Young's modulus across crystals of the NiAs type: progress toward a match

Our aim was to identify, among 10 crystals of the NiAs type, a crystal with a Young's modulus of 111 GPa to within 3 GPa. Each candidate's Young's modulus was calculated in turn with PET-OMAD-S in UPET.

Earlier calculations have already given the volume per atom for every candidate, and these values are collected in the following table.

| candidate | volume per atom (Å³) |
|---|---|
| CdTe | 27.404 |
| RhTe | 19.689 |
| ScS | 17.367 |
| PtBi | 22.585 |
| ZrSi | 19.919 |
| GeTe | 26.155 |
| PtSi | 15.676 |
| InN | 12.973 |
| ScN | 11.511 |
| YTe | 28.250 |

Within crystals of the NiAs type, earlier results show the volume per atom and the Young's modulus moving in opposite directions for the most part, with a larger volume per atom mostly meaning a lower Young's modulus, and this informed the order of the search.

Our starting point was GeTe, for which the calculation gave 68 GPa. That was lower than wanted, so the search continued with PtBi, which has a smaller volume per atom at 22.585 Å³. Its result was 85 GPa. Drawing a straight line through the two most recent results points to a volume per atom of roughly 17.125 Å³. Among the candidates left, ScS lies closest, at 17.367 Å³, and its calculation returned 139 GPa. A straight line through the last two results puts the target at a volume per atom of about 20.073 Å³. Of the remaining candidates, ZrSi comes nearest with 19.919 Å³, and it gave 111 GPa. This is the crystal that was sought, so the search ended here after four runs.